The question is which of 12 crystals that contain gallium reaches a minimum direct gap of 1.650 eV, within 0.100 eV. Each candidate is calculated in turn, with SCAN in VASP. Before these calculations, the structures had been relaxed with r2SCAN. Each candidate's mean atomic mass is already available:

```
candidate           mean atomic mass (u)
AlGa2InO6 (R3)                     37.72
Sc3Al3Ga2N8 (Cm)                   29.21
Al2GaInSbP3 (P1)                   56.65
Y2Sc2GaN5 (C2/m)                   40.75
Al3Ga2In3P8 (Cm)                   50.79
Ga2Ru (Fddd)                       80.17
ScAl2GaO6 (R3)                     26.46
Al2GaPN2 (Cm)                      30.45
AlGaAsP (Cm)                       50.65
AlGa2AsN2 (C222_1)                 44.89
GaInAsP (Pm)                       72.61
GaBAsP (R3m)                       46.61
```

Among crystals that contain gallium, a higher mean atomic mass mostly goes with a smaller minimum direct gap, according to earlier results. We use this to choose the next candidate.

Start with Al2GaInSbP3. The run gives 0.962 eV. This is too low. The next choice is GaBAsP, whose mean atomic mass is lower, at 46.61 u. It gives 1.458 eV. A straight line through the last two results puts the target at a mean atomic mass of about 42.72 u. Of the candidates left, Y2Sc2GaN5 comes nearest with 40.75 u, and it gives 1.640 eV. This crystal is the one sought. The search ends.